We searched 15 crystals of three elements for a minimum direct gap of 2.8 eV (within 0.2 eV). The minimum direct gap of each candidate was computed in turn with GLLB-SC in GPAW 26.7.0. Structural relaxation was carried out separately, with PBEsol, ahead of these calculations. For guidance we list the known mean atomic mass of each candidate:

```
candidate              mean atomic mass (u)
HfGe2N4 (R3m)                            54
MgZn3S4 (Pmn2_1)                         44
Al7GaN8 (Pm)                             23
Si2SnC3 (Cmc2_1)                         35
NaBiS2 (I4_1/amd)                        74
ScNbO4 (P-4m2)                           34
Zn3P2O8 (P2_1/c)                         30
Be3CdF8 (C2/m)                           24
AlGa5P6 (Cm)                             47
MgZnTe2 (R3m)                            86
LiZnSb (half-Heusler)                    65
ZnBeS2 (P-4m2)                           35
Mg3H3N (Pm-3m)                           13
GaAl3N4 (I-42m)                          26
Si2Ge3Sn (I-4m2)                         65
```

In earlier results for crystals of three elements, candidates with a higher mean atomic mass mostly had a smaller minimum direct gap, so we let the mean atomic mass steer the search.

Calculating Zn3P2O8 first, we find a minimum direct gap of 6.5 eV. The result exceeds the target, which points to a higher mean atomic mass. We therefore take LiZnSb (65 u) and obtain 1.2 eV. A straight line through the last two results puts the target at a mean atomic mass of about 54 u. Of the candidates left, HfGe2N4 comes nearest, with 54 u, and it gives 2.2 eV. The last two results, joined by a straight line, suggest a mean atomic mass of about 47 u. Among the remaining crystals, AlGa5P6 with 47 u is closest. Its result is 2.9 eV. This is close enough to 2.8 eV to satisfy the tolerance, and we take this crystal as the result.